**Finding the pressure at which Ge5PbC2 (P3m1) has a desired mean nearest-neighbour distance**

This study addressed the pressure required for a mean nearest-neighbour distance of 2.254 Å in Ge5PbC2 (P3m1), within 0.005 Å. The mean nearest-neighbour distance was calculated with SevenNet-0 using SevenNet 0.13.0. Only the settings 0, 4, 8 and 16 GPa were available for the calculations.

We started at 0 GPa and obtained 2.285 Å. It is known that pressure usually brings the atoms closer together. As the current value was too high, 4 GPa was tried next and yielded 2.252 Å. The result was accordingly accepted as matching the target of 2.254 Å, and the search was stopped. Interpolated between the runs, the value of 2.254 Å corresponded to a setting of about 3.76 GPa.